The task for AlN (wurtzite) is to find the strain along [1-100] under uniaxial stress that brings its isotopically pure lattice thermal conductivity at 300 K to 327.0 W/(m K), within 2.0 W/(m K), using PBEsol calculations in VASP. Runs can be done at -3, -1.5, 0, +1.5 and +3 % only.

The search starts at 0 %, which gives 310.8 W/(m K).

Below target so far. To find out which way to go, the next run is at +1.5 % and gives 293.1 W/(m K).

The target should fall at about -1.4 %, going by a straight line through the last two runs. -1.5 % is the nearest available choice and gives 321.4 W/(m K).

The value moved toward the target without reaching it. A run further along, at -3 %, returns 325.7 W/(m K).

That is within tolerance, so the search stops here.